# Formation energy among crystals of space group P-6m2 that contain selenium

We look for a formation energy of −0.37 eV/atom, within 0.02 eV/atom, among 11 crystals of space group P-6m2 that contain selenium. Each candidate gets its own rev-vdW-DF2 calculation in VASP. For each candidate, the volume per atom is known from earlier calculations. The table shows these values.

| candidate | volume per atom (Å³) |
|---|---|
| NbWSe2S2 | 19.843 |
| VWTe2Se2 | 22.507 |
| NbReTe2Se2 | 23.510 |
| Mo2Te3Se | 24.050 |
| Al2TeSe | 28.231 |
| WMo3Te6Se2 | 24.097 |
| VMoSe4 | 20.284 |
| NbWTe2Se2 | 23.471 |
| TaWTe2Se2 | 23.648 |
| ZnPbSe2 | 31.119 |
| TiWSe4 | 21.192 |

For crystals of space group P-6m2 that contain selenium, volume per atom and formation energy mostly rise together in earlier results. A larger volume per atom thus points to a higher formation energy. This rule is limited to crystals of space group P-6m2 that contain selenium.

For the first candidate, NbWSe2S2, the formation energy is −0.89 eV/atom.

Too low. Next comes Al2TeSe, whose volume per atom is larger at 28.231 Å³. Its result is −0.53 eV/atom.

This is too low. The next candidate should have a larger volume per atom. ZnPbSe2, at 31.119 Å³, gives −0.37 eV/atom.

Its result meets the target of −0.37 eV/atom. This crystal is the answer.